### Matching a wanted formation energy within crystals of space group P-3m1

We search 12 crystals of space group P-3m1 for a formation energy of -2.0007 eV/atom, within 0.0800 eV/atom, calculating one candidate at a time with PBE in SIESTA. Below, the mean atomic mass is listed for each candidate. These values are already known.

| candidate | mean atomic mass (u) |
|---|---|
| FeNi3Si2 | 48.02 |
| TaW3N4 | 98.56 |
| Li2Mg2Pb2O5 | 50.63 |
| Ni2CuAuSn2 | 102.55 |
| Ta2Nb | 151.60 |
| Ti2AlGa3O9 | 31.73 |
| TaWN2 | 98.20 |
| TaAl | 103.97 |
| HfW2N3 | 98.03 |
| Sr2Li2Mg2O5 | 28.88 |
| CrAuTe2 | 126.04 |
| TaRu3N4 | 67.52 |

The choice of candidate follows a pattern seen earlier for crystals of space group P-3m1. Where the mean atomic mass is higher, the formation energy is mostly higher as well. First comes Sr2Li2Mg2O5, whose formation energy is -2.4100 eV/atom. The last value is too low. A higher mean atomic mass points to FeNi3Si2, at 48.02 u, which gives -0.4403 eV/atom. The last two results, joined by a straight line, reach the target at a mean atomic mass of about 32.86 u. Next comes Ti2AlGa3O9, the closest left at 31.73 u, which gives -2.0046 eV/atom. This result lies within the tolerance, which identifies the crystal being searched for.